**Search over shear strain between [0001] and [1-100] for a set Fermi velocity in TaMoCN (P3m1)**

Target: a Fermi velocity of 3.48 ×10⁵ m/s for TaMoCN (P3m1), within 0.01 ×10⁵ m/s. The setting varied is shear strain between [0001] and [1-100], and each run uses PBE in FLEUR MaX-R8.1. Only the following settings can be calculated: 0, +1.2, +2.4 and +3.6 %.

Starting at +2.4 % gives 3.52 ×10⁵ m/s.

Too high, but a single run cannot show which way to go. A second run at 0 % gives 3.59 ×10⁵ m/s.

A straight line through the last two runs reaches the target at about +3.8 %. The nearest available setting is +3.6 %, which gives 3.48 ×10⁵ m/s.

The result is close enough to the target, and no further runs are needed.